# The share of Ag replaced by In at which Ag2O3 (Fdd2) attains a chosen lattice parameter c

We ask at which share of Ag replaced by In the lattice parameter c of Ag2O3 (Fdd2) reaches 3.6941 Å, within 0.0005 Å, and answer this with PBEsol calculations in the unnamed code. Runs are available at 0, 8.33, 12.5 and 25 % and at no other settings.

At 0 %, the starting point, the result is 3.7020 Å.

Because the first run was already at a limit of the range and came out too high, the remaining choices all fall on one side. 12.5 % was next in line and produced 3.6928 Å.

The runs at 0 % and 12.5 % bracket the target. At 8.33 %, in between them, we obtain 3.6941 Å.

That result lies within the tolerance, and no further runs were needed. The search took three runs in total.